Consider 11 crystals of space group P3m1. Using PBE in VASP 6.6.1, we calculate the minimum direct gap candidate by candidate until one reaches 2.58 eV within 0.09 eV.

The table below lists, for each candidate, the formation energy obtained in earlier calculations.

| candidate | formation energy (eV/atom) |
|---|---|
| MgGePN | -0.381 |
| Mg3SeS2 | -1.357 |
| GaIn2P3 | -0.265 |
| ScAlIn2N4 | -0.640 |
| SrLiLaTi3O9 | -3.078 |
| MgGeAsN | -0.323 |
| Mg2Cd2TeSe3 | -0.844 |
| Si3CO8 | -2.188 |
| Cd5HgTe6 | -0.403 |
| Pb4Te3Se | -0.350 |
| Mg2Cd2TeS3 | -0.928 |

For crystals of space group P3m1, earlier results indicate that formation energy and minimum direct gap mostly run against each other. A higher formation energy tends to mean a smaller value of minimum direct gap, and we let this steer the search.

The first candidate is GaIn2P3, and its minimum direct gap comes out as 0.42 eV.

The value lies below the target, so the next candidate should have a lower formation energy. We take Mg3SeS2, with -1.357 eV/atom, and obtain 2.63 eV.

So the answer is Mg3SeS2, with 2.63 eV, found after two runs.